This search determines the strain along [1-100] under uniaxial stress that brings the band gap of Pb2SeS (R-3m) to 0.83 eV (tolerance 0.01 eV). Each run is an HSE06 calculation in VASP 6.6.1. The geometries come from a prior relaxation with PBE. Runs are available only at -1.5, -1, -0.5 and 0 %.

The first run, at 0 %, gives 0.95 eV. With the first run at an end of the range and its result too high, the remaining candidates lie on one side. -0.5 % is run next and gives 0.89 eV. A straight line through the last two runs reaches the target at about -1.00 %. The nearest available setting, -1 %, gives 0.83 eV. The value falls inside the tolerance, and the search ends here.